This work finds, by WC calculations with SIESTA, the share of Sb replaced by As for which the density of GaIn5Sb5P (Cm) equals 5.328 g/cm³ to within 0.008 g/cm³. We considered exclusively the values 0, 20, 60, 80 and 100 %.

At 20 %, the initial calculation yields 5.468 g/cm³. This is too high, and one run does not indicate the direction, so a second run at 80 % follows. It gives 5.371 g/cm³. Moving further in the same direction, we run at 100 % and obtain 5.330 g/cm³. Since this matches the target of 5.328 g/cm³ within the tolerance, no further runs are needed.